### How the biaxial strain in the (100) plane controls the density of Si3Ge (P-4m2)

The target is a density of 2.97 g/cm³ for Si3Ge (P-4m2), with a tolerance of 0.01 g/cm³. The setting to be varied is the biaxial strain in the (100) plane. All runs use r2SCAN in VASP. The choice of setting is limited. A run can be made at 0, +1.2, +2.4 and +3.6 % only.

The first setting is +1.2 %. It gives 3.08 g/cm³. The current value is too high. We recall that stretching a crystal usually lowers its density. This points to +2.4 % as the next setting, and the calculation gives 3.02 g/cm³. On a linear estimate, the target lies at about +3.4 %. The nearest setting we can use is +3.6 %. There the value is 2.97 g/cm³. This meets the target. At +3.6 %, the value is 2.97 g/cm³, close enough to 2.97 g/cm³. The search took three runs.